The target is an electron affinity of 3.60 eV for CdSe (wurtzite), to within 0.04 eV. The setting varied is thickness of a film with (10-10) faces, and each run uses HSE06+D3(BJ) in VASP 6.6.1. Relaxed structures served as input, obtained beforehand with PBE. Calculations are available only at the following settings: 3.8, 7.6, 11.4 and 15.2 Å.

Starting at 15.2 Å yields 4.37 eV. Too high a value at the very first setting, which lies at one end of the range, leaves settings on one side only. Of these, 7.6 Å is tried next and gives 4.08 eV.

The direction was right but the step too small. At 3.8 Å, further on, the result is 3.59 eV. Here the result is close enough to 3.60 eV to fall within the tolerance, which ends the search.